The task is to find, among 12 crystals of space group C2/m that contain silicon, a crystal with a mean nearest-neighbour distance of 2.26 Å give or take 0.03 Å. We work through the candidates one by one, using LDA in VASP 6.6.1.

We already know the mean atomic mass of all candidates, as the following table shows.

```
candidate   mean atomic mass (u)
Zr2SiGeO8                     34
Si3Ge                         39
SiGe3                         61
Co3Ni2Si10                    38
NbWSi4                        65
Si5C                          25
SiGeSn2O8                     39
HfCoNiSi2                     70
Si3GeO8                       24
W3Si4Ge2                      90
Si5Sn                         43
CoNi2IrSi8                    49
```

Among crystals of space group C2/m that contain silicon, a higher mean atomic mass usually goes with a larger mean nearest-neighbour distance, according to earlier results. This helps us decide which candidate to try next.

Starting with NbWSi4, we find a mean nearest-neighbour distance of 2.62 Å.

We are too high, which points to a crystal with a lower mean atomic mass. With 39 u, Si3Ge fits, and it gives 2.35 Å.

A linear estimate from the last two results suggests a mean atomic mass of roughly 30 u. Zr2SiGeO8, with 34 u, is the nearest candidate left, and its result is 1.86 Å.

Joining the last two results with a straight line points to a mean atomic mass of about 38 u. Among the remaining crystals, Co3Ni2Si10 is closest with 38 u. It yields 2.28 Å.

So this crystal is the one we were searching for, and we can stop here.